### Which of the crystals that contain nitrogen meets the band gap requirement

Among 12 crystals that contain nitrogen, the task is to find one with a band gap of 2.427 eV, within 0.100 eV. The band gap is calculated with PBEsol in Quantum ESPRESSO, one candidate at a time. All calculations used structures that had been relaxed beforehand with PBE+D3(BJ).

For each candidate, the mean atomic mass is already known and is given in the following table.

```
candidate  structure  mean atomic mass (u)
AlB2PN2           Cm                 17.93
AlB5N6           R32                 13.76
B3SbN4          Pmm2                 26.28
AsPI4N2           Cm                 80.19
AlB3N4          Pmm2                 14.43
AlB5N6         P-62m                 13.76
AlGaSbN          R3m                 58.12
Ta2PN2F           Pc                 73.31
HfNCl           R-3m                 75.98
AlBN2           P3m1                 16.45
Ta2PBrN2          Pc                 83.47
NbBrN           P3m1                 62.27
```

For crystals that contain nitrogen, earlier results indicate that the band gap is mostly smaller where the mean atomic mass is higher. The choice of candidates follows this trend. The first candidate is Ta2PBrN2, and its band gap comes out at 0.000 eV. The result is below the target. We therefore move to a crystal with a lower mean atomic mass, namely B3SbN4 (26.28 u), which gives 0.000 eV. That is too low. A candidate with a lower mean atomic mass is needed, so AlB5N6 (R32) (13.76 u) comes next and gives 3.747 eV. From the last two results, a straight line reaches the target at a mean atomic mass of roughly 18.17 u. The remaining candidate closest to this is AlB2PN2, at 17.93 u, and it gives 0.535 eV. Since the value is too low, the next choice is AlB3N4, with a lower mean atomic mass of 14.43 u. The result is 2.391 eV. The result lies within the tolerance, which makes this the crystal the search set out to find.